The task is to find the share of Ga replaced by In that brings the lattice parameter a of GaAs (zinc blende) to 5.804 Å within 0.020 Å. To this end, calculations were performed with PET-OMat-S+D3(BJ) in UPET. Runs are possible at 0, 25, 50, 75 and 100 % and at no other settings.

The initial run was made at 0 % and produced 5.685 Å. The starting setting was the most extreme one available. Its value fell short of the target. Settings on the far side do not exist, so the search moved the other way. With 50 %, the value is 5.902 Å.

On a straight-line estimate through the last two results, the target lies at about 27 %. The next run was therefore made at 25 %, the nearest possible setting, and gave 5.796 Å. The search is therefore complete, having required three runs in total.